# Finding the thickness of a film with (001) faces that gives CrF2 (P2_1/c) a wanted mean nearest-neighbour distance

Question: at what thickness of a film with (001) faces is the mean nearest-neighbour distance of CrF2 (P2_1/c) equal to 2.017 Å, within 0.001 Å? Method: CHGNet 0.3.0 calculations with the chgnet package. The choice is limited to 4.7, 7.1, 9.4 and 11.8 Å, the only settings at which runs can be made.

We start at 4.7 Å and get 2.002 Å. The first result, taken at an end of the range, was too low. That leaves settings on one side only, so we go on with 9.4 Å, which yields 2.019 Å. Between 4.7 Å and 9.4 Å the result crosses the target. At 7.1 Å, inside that range, it is 2.017 Å. 2.017 Å at 7.1 Å meets the target. In total we needed three runs.